Here, 11 crystals that contain cadmium are candidates for an elastic constant C33 of 248.5 GPa, with a tolerance of 7.0 GPa. Their elastic constants C33 are calculated singly with PBEsol, run in the unnamed plane-wave code, until one fits. Each candidate's formation energy is known from earlier work of this kind and is shown in the following table.

```
candidate     structure  formation energy (eV/atom)
MgZn2Cd3O6         P31m                      -1.396
Ga4CdBi4S           R3m                      -0.060
AlGaIn2Cd2O8        R3m                      -1.740
Mg2ZnCdO4        P4/mmm                      -1.888
MgZnCd2Te4          I-4                      -0.491
MgZn2CdS4          P3m1                      -0.906
InCdSbS             R3m                      -0.289
Zn3CdTe3Se         P3m1                      -0.411
Cd2SeS             R-3m                      -0.510
MgCd5SeS5          P31m                      -0.754
Be4CdSe2S3          R3m                      -0.830
```

For crystals that contain cadmium, earlier work suggests a general tendency: where the formation energy is higher, the elastic constant C33 is mostly lower. The search makes use of this.

The first calculation, for Be4CdSe2S3, yields 183.5 GPa. The result falls short of the target, and the search turns to a lower formation energy. The choice is MgZn2Cd3O6, at -1.396 eV/atom, which yields 195.6 GPa. Since the value is too low, the next candidate should have a lower formation energy. Mg2ZnCdO4, with -1.888 eV/atom, gives 250.8 GPa. The result identifies this crystal as the one sought, which concludes the search.